In-plane stress of SiGe2C (P-4m2) as a function of biaxial strain in the (001) plane

At which biaxial strain in the (001) plane does the in-plane stress of SiGe2C (P-4m2) reach -4.61 GPa, within 0.40 GPa? Calculations with revPBE+D3(BJ) in CP2K answer this. The runs are limited to -2, -1, +1 and +2 %.

The first run, at +1 %, gives 1.96 GPa. So far the result is too high. Since more stretching needs more tensile stress, the next run uses -2 %. The result is -4.43 GPa. The tolerance is met, so the search ends. It took two runs in total.